Using PW91 in SIESTA, we search for the pressure at which PtS (P4_2/mmc) has a lattice parameter c of 6.1948 Å, to within 0.0020 Å. Calculations are available only at 0, 4, 8 and 16 GPa.

At 0 GPa, the first calculation yields 6.1825 Å. Because the first run, at the end of the range, produced a value below the target, the search continued on the only side left. The run at 8 GPa gave 6.1957 Å. With this, the search for 6.1948 Å is complete after two runs.